**Crystals of space group R-3m screened for a target minimum direct gap**

One candidate at a time, SCAN calculations in VASP 6.6.1 are used to find which of 10 crystals of space group R-3m reaches a minimum direct gap of 1.2 eV, to within 0.1 eV.

For reference, the volume per atom of each candidate, known from previous calculations, is tabulated here.

```
candidate  volume per atom (Å³)
B6O                       7.273
SiGe                     21.340
Ge2TeSe                  24.108
ZrHfO4                   10.736
RbBiSe2                  32.134
NaScF4                   11.893
RbBiS2                   28.718
K4ZnP2                   33.767
GaAlN2                    8.781
InCuO2                   13.675
```

For crystals of space group R-3m, a larger volume per atom has mostly been found together with a smaller minimum direct gap in earlier results. The next candidate was selected on this basis. First run, GaAlN2: minimum direct gap 3.5 eV. Too high. Next is SiGe, whose volume per atom is larger (21.340 Å³). Result: 0.7 eV. Since the result is too low, NaScF4 follows, its volume per atom being smaller at 11.893 Å³. It gives 6.9 eV. Above target, hence a candidate with a larger volume per atom: InCuO2 (volume per atom 13.675 Å³) gives 1.2 eV. This result meets the target of 1.2 eV, so the crystal sought has been found, after four runs.